Setting the strain along [001] under uniaxial stress so that BaTiO3 (P4mm) has the required uniaxial stress

Which strain along [001] under uniaxial stress gives BaTiO3 (P4mm) a uniaxial stress of -0.491 GPa, within 0.100 GPa? Runs with PBEsol in VASP settle this. The runs are restricted to -1, -0.5, +0.5 and +1 %, and no other settings are available.

Run 1 at +1 %: 0.894 GPa. So far the result is too high, and more stretching needs more tensile stress. This points to +0.5 %, where we obtain 0.457 GPa. A straight line through the last two runs reaches the target at about -0.58 %. The nearest available setting is -0.5 %, which gives -0.515 GPa. The result agrees with the target of -0.491 GPa within the tolerance, so no further runs are needed.

The following table sets out each run in turn, in the order in which the calculations were made.

```json
[
  {"strain (%)": 1, "uniaxial stress (GPa)": 0.894},
  {"strain (%)": 0.5, "uniaxial stress (GPa)": 0.457},
  {"strain (%)": -0.5, "uniaxial stress (GPa)": -0.515}
]
```